# Mg2Pb (antifluorite): solving for the biaxial strain in the (001) plane that yields a given mean nearest-neighbour distance

Goal of this workflow: a mean nearest-neighbour distance of 2.985 Å (within 0.002 Å) for Mg2Pb (antifluorite), reached by adjusting the biaxial strain in the (001) plane. Each run is a PBEsol calculation in SIESTA. You can choose from -1.5, -0.75, 0, +0.75 and +1.5 %. Other settings cannot be run.

We start at -1.5 % and get 2.956 Å.

We know that stretching a crystal usually moves its atoms apart. With the current value too low, the workflow steps to -0.75 % and obtains 2.965 Å.

From the last two runs, a linear estimate lands at about +0.92 %. The closest setting we have is +0.75 %. There the value is 2.984 Å.

Since the value is within the tolerance, the workflow stops at this point.